Among 8 crystals of four elements, we seek a maximum zone-centre phonon frequency without LO shift of 480.76 cm⁻¹, within 20.00 cm⁻¹. Each trial is one PBE calculation in VASP 6.6.1. Each candidate's mean atomic mass is available from the start:

```
candidate,structure,mean atomic mass (u)
SrAl2SnO6,R32,35.63
ScAlGaN3,P3m1,30.61
AlGaCu2Se4,P-3m1,67.46
Cs2InCuBr6,Fm-3m,92.36
LiYTeO,P3m1,59.86
Ga2In3As4P,Imm2,81.46
YSc2InN4,I4/mmm,43.71
In5SbAs2P2,Imm2,90.77
```

Earlier results for crystals of four elements show that a higher mean atomic mass mostly goes with a lower maximum zone-centre phonon frequency without LO shift. This guides the choice. The first candidate is In5SbAs2P2, with a maximum zone-centre phonon frequency without LO shift of 297.25 cm⁻¹. Too low, so the next pick has a lower mean atomic mass: AlGaCu2Se4, 67.46 u, giving 357.91 cm⁻¹. Since the value is too low, YSc2InN4 follows, its mean atomic mass being lower at 43.71 u. It yields 520.60 cm⁻¹. This is too high, so a crystal with a higher mean atomic mass comes next: LiYTeO, with a mean atomic mass of 59.86 u. It gives 482.99 cm⁻¹. The search ends here: this crystal is the one sought, after four runs.